### Finding a target effective hole mass among crystals that contain germanium

Which of these 9 crystals that contain germanium reaches an effective hole mass of 0.95 mₑ, to within 0.03 mₑ? Candidates were calculated one by one, MS2 in GPAW. Structures were not relaxed at this level but taken from a rev-vdW-DF2 relaxation.

The band gap of each candidate is known from earlier calculations:

```
candidate    structure  band gap (eV)
GeSnO2          Pmc2_1            0.6
Ge4TeSe2S           Pm            0.6
GeSnS2          Pmc2_1            0.9
MgSi2GeO6           R3            3.2
GeSnTeSe            Pm            0.3
Ge4TeSeS2           Pm            0.5
GeSnSeS             Pm            0.6
Ge5O6           P2_1/c            2.3
Ge5Sn3TeSe7         Pm            0.6
```

For crystals that contain germanium, previous results show a trend: larger band gap, mostly larger effective hole mass. The choice of candidates follows it.

I started with GeSnS2. Result: 0.54 mₑ.

Too low. Moving to a larger band gap, I ran Ge5O6 (band gap 2.3 eV) and got 0.91 mₑ.

Since the value is too low, a larger band gap is needed. MgSi2GeO6, with 3.2 eV, gives 1.22 mₑ.

Result after three runs: no hit. Based on the values so far and the search rule, the crystal being sought should have a band gap between 2.3 eV and 3.2 eV, but none of the untried candidates falls in that range. Closest was Ge5O6 at 0.91 mₑ.